For Ga2Cu2Se3S (C2), the pressure is varied until the change in volume per atom equals −3.88 % within 0.20 %. Each run uses r2SCAN+rVV10 in the unnamed plane-wave code. Runs are possible only at the following settings: 1, 2, 3 and 4 GPa.

A first calculation at 3 GPa gives −3.51 %. This is above the target. One run does not show which direction lowers the value, so a second run is made at 1 GPa. It gives −1.26 %. The last step moved the value away from the target. The next run is at 4 GPa, on the other side, and gives −4.55 %. Between 3 GPa and 4 GPa there is no further setting, and the target of −3.88 % lies between their two results. Neither result is within the tolerance. The best available result is −3.51 % for 3 GPa. A straight line through both results crosses −3.88 % at about 3.4 GPa.